At which biaxial strain in the (001) plane does the density of ThAu (Cmcm) come to 13.68 g/cm³, within 0.02 g/cm³? Calculations with SevenNet-l3i5 in SevenNet are used to answer this. Calculations are available only at the following settings: -3, -1.5, 0, +1.5 and +3 %.

The first setting tried is +1.5 %, and the value there is 13.38 g/cm³. It is known that stretching a crystal usually lowers its density. With the current value too low, the next run therefore uses 0 % and returns 13.50 g/cm³. Continuing in the same direction, the next run is made at -1.5 %, and gives 13.60 g/cm³. The last two runs, joined by a straight line, point to about -2.7 %. The nearest setting that can be used is -3 %, giving 13.68 g/cm³. As this falls within the tolerance, the search is complete.